Finding the biaxial strain in the (001) plane that gives NiPd2PtGe4 (Pm) a chosen density

For NiPd2PtGe4 (Pm), we look for the biaxial strain in the (001) plane that gives a density of 10.402 g/cm³, to within 0.020 g/cm³. Each run is an r2SCAN calculation in the unnamed plane-wave code. The choice is restricted to -4.5, -3, -1.5 and 0 %, since these are the only settings at which a run can be made.

We begin at 0 % and obtain 10.126 g/cm³. So far the value is too low. Physics gives a clear hint here: stretching a crystal usually lowers its density. Following that hint, we move to -3 % and obtain 10.397 g/cm³. This is within the tolerance, and the search ends here after two runs.